### Finding the pressure that gives BN (R3m) a chosen lattice parameter a

Using rev-vdW-DF2 in Quantum ESPRESSO, we look for the pressure that brings the lattice parameter a of BN (R3m) to 2.5100 Å, within 0.0005 Å. Keep in mind that the settings are fixed in advance. Only 0, 1.5, 3 and 4.5 GPa can be used.

A first calculation at 0 GPa yields 2.5133 Å. At this point the value is too high. It is known that pressure usually shortens the lattice parameters, so the search moves to 1.5 GPa. The result there is 2.5099 Å. This meets the tolerance, and the search finishes. Between the runs, an interpolation gives about 1.46 GPa as the point where the value equals 2.5100 Å exactly.